Target: formation energy of −1.68 eV/atom, within 0.10 eV/atom, among 13 crystals of space group I4/mmm. Method PBEsol, program VASP, one candidate per run. From earlier calculations, the mean nearest-neighbour distance is available for every candidate. These values are tabulated below.

```json
[
  {"candidate": "LaFe2Pb2", "mean nearest-neighbour distance (Å)": 2.786},
  {"candidate": "Fe2Pd", "mean nearest-neighbour distance (Å)": 2.577},
  {"candidate": "InAg4Sn2Sb", "mean nearest-neighbour distance (Å)": 2.817},
  {"candidate": "La4Co3O10", "mean nearest-neighbour distance (Å)": 2.060},
  {"candidate": "NiCu2", "mean nearest-neighbour distance (Å)": 2.475},
  {"candidate": "BaAu2S2", "mean nearest-neighbour distance (Å)": 2.788},
  {"candidate": "AlTc2", "mean nearest-neighbour distance (Å)": 2.599},
  {"candidate": "NdNi2Si2", "mean nearest-neighbour distance (Å)": 2.452},
  {"candidate": "NiCu3", "mean nearest-neighbour distance (Å)": 2.492},
  {"candidate": "Cu4Ag5", "mean nearest-neighbour distance (Å)": 2.600},
  {"candidate": "Ba2NbO4", "mean nearest-neighbour distance (Å)": 2.211},
  {"candidate": "Sr3Fe2Br2O5", "mean nearest-neighbour distance (Å)": 2.284},
  {"candidate": "La2MnN2Cl2", "mean nearest-neighbour distance (Å)": 2.418}
]
```

The selection was guided by earlier results for crystals of space group I4/mmm, according to which those with a larger mean nearest-neighbour distance mostly have a higher formation energy. Starting with Ba2NbO4, a formation energy of −2.91 eV/atom is obtained. This is too low, so a crystal with a larger mean nearest-neighbour distance is taken next: NiCu2, with 2.475 Å. It gives 0.01 eV/atom. By the linear estimate, the mean nearest-neighbour distance should be about 2.322 Å. Nearest among the remaining crystals: Sr3Fe2Br2O5, 2.284 Å, giving −2.16 eV/atom. Too low. Next is La2MnN2Cl2, whose mean nearest-neighbour distance is larger (2.418 Å). Result: −1.65 eV/atom. With this result the search ends, since this crystal is the one being looked for.